At which biaxial strain in the (001) plane does the volume per atom of Sr3ZrTi2O9 (P4/mmm) reach 13.383 Å³, within 0.060 Å³? This is answered with PBE calculations in VASP 6.6.1. The calculations are limited to -3, -1.5, 0, +1.5 and +3 %, and no other settings are possible.

Starting at -3 %, the value comes out as 12.519 Å³. So far the result is too low. From physics we know that stretching a crystal usually gives it more volume. Following that, the next run is at 0 %, which gives 13.069 Å³.

The linear estimate from the last two runs is about +1.7 %. The nearest setting that can be used is +1.5 %. It gives 13.360 Å³. Since this lies within the tolerance, the setting is accepted and the search ends.

For reference, here are the runs described above, listed in the order they were done.

```json
[
  {"strain (%)": -3, "volume per atom (Å³)": 12.519},
  {"strain (%)": 0, "volume per atom (Å³)": 13.069},
  {"strain (%)": 1.5, "volume per atom (Å³)": 13.360}
]
```